There are 13 crystals of space group Amm2 to choose from. The target is a formation energy of -3.232 eV/atom, with a tolerance of 0.100 eV/atom. The candidates are calculated one after another with PW91 in VASP 6.6.1. The next table shows one value per candidate. It is the volume per atom, taken from earlier calculations.

| candidate | volume per atom (Å³) |
|---|---|
| TaWSi3Ge | 14.727 |
| Zr3Co2WSi3 | 15.604 |
| Pb7C | 34.050 |
| Sn7C | 30.921 |
| HfTiPb2O6 | 13.827 |
| SiGe7 | 23.607 |
| Y2Re4SiGeC2 | 16.089 |
| Ge7C | 20.773 |
| BaTiO3 | 13.321 |
| Zr3Ru2WSi3 | 16.328 |
| TiSnPb2O6 | 14.758 |
| ZrTiPb2O6 | 14.211 |
| NbWSi3Ge | 14.762 |

Among crystals of space group Amm2, a larger volume per atom mostly goes with a higher formation energy. This is known from earlier results. It helps us choose the next candidate.

I started with TiSnPb2O6. The calculation gives -1.953 eV/atom.

This result is too high. So the next candidate should have a smaller volume per atom. I chose HfTiPb2O6, with a volume per atom of 13.827 Å³. It gives -2.540 eV/atom.

The last result is above the target. So I looked for a smaller volume per atom. BaTiO3 has a volume per atom of 13.321 Å³ and gives -3.209 eV/atom.

The target of -3.232 eV/atom is met within the tolerance. The search over crystals took three runs.